At which strain along the line at right angles to a shortest lattice vector under uniaxial stress does ZrPtS4 (single layer) attain a film height of 2.96 Å, within a tolerance of 0.01 Å? Calculations with PBE in GPAW 26.7.0 are used to answer this. Calculations are available only at the following settings: -2, -1, 0, +1 and +2 %.

The first run, at 0 %, gives 2.98 Å. Being above the target, this result calls for a second run to show the direction of change. At +1 %, the value is 2.96 Å. This value agrees with the target of 2.96 Å within the tolerance, so no further run is required.